Calculations at the PBE level in VASP 6.6.1 were used to locate the pressure at which FeCo2NiB4 (Pm) attains a volume per atom of 7.61 Å³, to within 0.02 Å³. Runs can be carried out only at 0, 4, 8 and 16 GPa, with no intermediate settings.

Starting at 0 GPa, we obtain 7.83 Å³. With the current value too high, the choice of the next setting follows from the fact that pressure lowers the volume per atom. Accordingly, 4 GPa is calculated next and yields 7.72 Å³.

A straight line through the last two runs reaches the target at about 8.0 GPa. The nearest available setting is 8 GPa, which gives 7.62 Å³. The result lies close enough to 7.61 Å³ to fall within the tolerance, and no further runs are needed.